At which biaxial strain in its plane does the minimum direct gap of ZrSeS (single layer) reach 2.12 eV, within 0.02 eV? We answer this with GLLB-SC calculations in GPAW 26.7.0. Structural relaxation was done beforehand, with PBEsol. The settings available for the runs are -1.6, -0.8, 0, +0.8 and +1.6 %, and no others.

At 0 %, the first result is 2.20 eV. That is too high. One run does not show which way to go, so a second run follows at +0.8 %. It gives 2.27 eV. A straight line through the last two runs reaches the target at about −0.91 %. The nearest available setting is −0.8 %, which gives 2.12 eV. The value lies within the tolerance of the target, so no further runs are needed.